Adjusting pressure to set the mean nearest-neighbour distance of TaVS5 (I4mm)

The aim was a mean nearest-neighbour distance of 2.2216 Å for TaVS5 (I4mm), with a tolerance of 0.0010 Å, reached by varying the pressure. All runs were done in VASP 6.6.1 at the PBE level. Runs were available for 0, 0.5, 1 and 1.5 GPa, and only for these.

The search began at 0 GPa, which gave 2.2359 Å.

The value so far was too high. Because pressure usually brings the atoms closer together, the next run used 1 GPa, which gave 2.2219 Å.

The result lay within the tolerance of the target, so no further runs were made.